This search looked for a mean nearest-neighbour distance of 2.894 Å, within 0.020 Å, among 10 crystals of space group R3. The mean nearest-neighbour distance was computed candidate by candidate with LDA in CP2K 2026.2.

The candidates and their known mean atomic masses are listed below.

| candidate | mean atomic mass (u) |
|---|---|
| MgZnGeSnO6 | 38 |
| AlGa3O6 | 33 |
| Zn2SiGeSe6 | 71 |
| LaScAlBiO6 | 52 |
| Al3BiO6 | 39 |
| AlGa2InS6 | 47 |
| LaAsI6 | 122 |
| Ti2ZnCdO6 | 37 |
| Ge7C | 65 |
| CdCo2SnO6 | 44 |

Earlier results for crystals of space group R3 showed that those with a higher mean atomic mass mostly had a larger mean nearest-neighbour distance. This trend guided the choice of candidates. First, MgZnGeSnO6 was calculated. Its mean nearest-neighbour distance came out as 1.930 Å. Since the value fell short of the target, LaAsI6 was chosen for its higher mean atomic mass of 122 u. Its result was 2.890 Å. With this result inside the tolerance, the crystal was identified and no further candidates were examined. The search used two runs.